The question now is which of 13 films that contain molybdenum has a surface energy of 1.961 J/m², to within 0.100 J/m². I calculate the surface energy with PBE in VASP, one candidate at a time. For each candidate the mean nearest-neighbour distance is already available from earlier calculations. I list them here.

```
candidate,crystal structure,film,mean nearest-neighbour distance (Å)
HfMoCN(11-20),P3m1,9.0 Å,2.12
IrMo(100),Pmma,6.7 Å,2.66
MoN(110),I4/mmm,6.0 Å,2.02
WMoSi3Ge(110),P4mm,6.9 Å,2.55
IrMoO5(010),Amm2,7.9 Å,1.88
NbWMo(010),Fmm2,11.4 Å,2.73
MoSBr(001),F-43m,10.1 Å,2.47
TiMo5(101),P4/mmm,12.0 Å,2.65
W2Mo(010),Fmmm,9.0 Å,2.69
NbMoN2(11-20),P-6m2,8.9 Å,2.10
TiMoN2(11-20),P-6m2,8.7 Å,2.06
MoSiC2(11-20),R3m,6.2 Å,1.88
NbMoAs2(010),P2_1/m,3.5 Å,2.54
```

Among films that contain molybdenum, a larger mean nearest-neighbour distance has mostly gone with a higher surface energy in earlier results, so I let that steer the search.

To begin, I calculate MoSBr(001) and obtain a surface energy of 0.246 J/m². The value falls short, so I look for a larger mean nearest-neighbour distance and pick NbWMo(010), at 2.73 Å. Its result is 2.781 J/m². A straight line through the last two results puts the target at a mean nearest-neighbour distance of about 2.65 Å. Of the crystals left, TiMo5(101) comes nearest, at 2.65 Å, and it gives 3.007 J/m². This goes against the rule of thumb: TiMo5(101) takes me further from the target. So the mean nearest-neighbour distance is not the whole story, and I keep going. Since the value lies above the target, I choose a crystal with a smaller mean nearest-neighbour distance. This is NbMoAs2(010) (2.54 Å), which gives 1.161 J/m². From a linear estimate based on the last two results, the target should lie near a mean nearest-neighbour distance of 2.59 Å. The closest remaining candidate is WMoSi3Ge(110) (2.55 Å). It gives 2.022 J/m². That meets the target 1.961 J/m² within the tolerance, so the search ends with this crystal.